# Adjusting pressure to reach a target volume per atom in Co2PdRuSi8 (Pmmm)

For Co2PdRuSi8 (Pmmm), the pressure is varied until the volume per atom comes to 13.8 Å³ within 0.1 Å³, with each run calculated by PBEsol in the unnamed code. We can run the calculations at 0, 4, 8, 12 and 16 GPa, and at no other settings.

At 4 GPa, the first result is 13.5 Å³. So far the result is too low. It is known that pressure lowers the volume per atom. Following this, the search moves to 0 GPa and obtains 13.8 Å³. Here the result falls within the tolerance around the target 13.8 Å³, and the search ends.